# A hunt through films with (100) faces that contain silicon for a given work function

The task: find, among 14 films with (100) faces that contain silicon, a crystal whose work function comes within 0.1 eV of 3.7 eV. VASP 6.6.1 computes one candidate after the other with PBEsol.

From earlier calculations, the mean nearest-neighbour distance of each candidate is known. The values are as follows.

```json
[
  {"candidate": "ZrCoNiSi2(100)", "crystal structure": "I-4m2", "film": "3.7 Å", "mean nearest-neighbour distance (Å)": 2.244},
  {"candidate": "CeIr2Si2(100)", "crystal structure": "I4/mmm", "film": "8.1 Å", "mean nearest-neighbour distance (Å)": 2.492},
  {"candidate": "Pt2Si(100)", "crystal structure": "I4/mmm", "film": "7.9 Å", "mean nearest-neighbour distance (Å)": 2.431},
  {"candidate": "NiIrRuSi6(100)", "crystal structure": "Imm2", "film": "5.8 Å", "mean nearest-neighbour distance (Å)": 2.344},
  {"candidate": "CoNiSi4(100)", "crystal structure": "C2/m", "film": "18.5 Å", "mean nearest-neighbour distance (Å)": 2.283},
  {"candidate": "NbWSi4(100)", "crystal structure": "–", "film": "8 Å, Si at the surface", "mean nearest-neighbour distance (Å)": 2.549},
  {"candidate": "Ni6SiSe2(100)", "crystal structure": "I4mm", "film": "3.5 Å", "mean nearest-neighbour distance (Å)": 2.272},
  {"candidate": "Si7C(100)", "crystal structure": "C2/m", "film": "11.2 Å", "mean nearest-neighbour distance (Å)": 2.085},
  {"candidate": "MoSiO4(100)", "crystal structure": "Cmmm", "film": "9.5 Å", "mean nearest-neighbour distance (Å)": 1.819},
  {"candidate": "BaPtSi3(100)", "crystal structure": "I4mm", "film": "8.8 Å", "mean nearest-neighbour distance (Å)": 2.594},
  {"candidate": "HfTiSi2(100)", "crystal structure": "–", "film": "7 Å, Hf at the surface", "mean nearest-neighbour distance (Å)": 2.659},
  {"candidate": "PtIrSiGe(100)", "crystal structure": "Pmn2_1", "film": "7.2 Å", "mean nearest-neighbour distance (Å)": 2.369},
  {"candidate": "TiNiSi(100)", "crystal structure": "Pnma", "film": "9.1 Å", "mean nearest-neighbour distance (Å)": 2.356},
  {"candidate": "LaOs2Si2(100)", "crystal structure": "I4/mmm", "film": "4.2 Å", "mean nearest-neighbour distance (Å)": 2.530}
]
```

Among films with (100) faces that contain silicon, a larger mean nearest-neighbour distance mostly goes with a smaller work function, according to earlier results. The search uses this to pick its next candidate. The first candidate is CoNiSi4(100), and its work function comes out at 5.0 eV. That is too high, so we pick a crystal with a larger mean nearest-neighbour distance: HfTiSi2(100), with 2.659 Å. It gives 3.7 eV. This is the crystal the search is after, found after two runs.